Runs with SevenNet-0 in SevenNet are used to pin down the pressure at which the density of ScInCdO4 (R3m) equals 5.721 g/cm³, to within 0.020 g/cm³. The set-up allows 0, 2.5, 5, 7.5 and 10 GPa only, so any answer has to come from one of these.

A first calculation at 0 GPa comes out at 5.612 g/cm³.

Because pressure raises the density, and the current value is too low, 5 GPa is the setting to try next. It gives 5.810 g/cm³.

On a straight line through the last two results, the target would lie at about 2.8 GPa. The nearest setting to hand is 2.5 GPa. It gives 5.714 g/cm³.

That is within the tolerance of the target, so the search stops here after three runs.